A chosen mean nearest-neighbour distance for Ge3Sn3N8 (Pm), reached by varying the biaxial strain in the (001) plane

At which biaxial strain in the (001) plane does the mean nearest-neighbour distance of Ge3Sn3N8 (Pm) reach 1.8861 Å, within 0.0008 Å? Calculations with PBEsol in VASP should answer this. Only a fixed set of settings can be run here: -3, -2, -1 and 0 %.

A first run at -3 % comes out at 1.8843 Å.

So far the result is too low. We know that stretching a crystal usually moves its atoms apart. That points to -1 %, which gives 1.8920 Å.

With -3 % and -1 % on opposite sides of the target, the next run is at -2 %, which gives 1.8882 Å.

Between -3 % and -2 % there are no other settings, and the target of 1.8861 Å lies between their results. Neither result is within the tolerance, so no setting fits. The best we have is -3 %, giving 1.8843 Å. A linear estimate places the target near -2.5 %.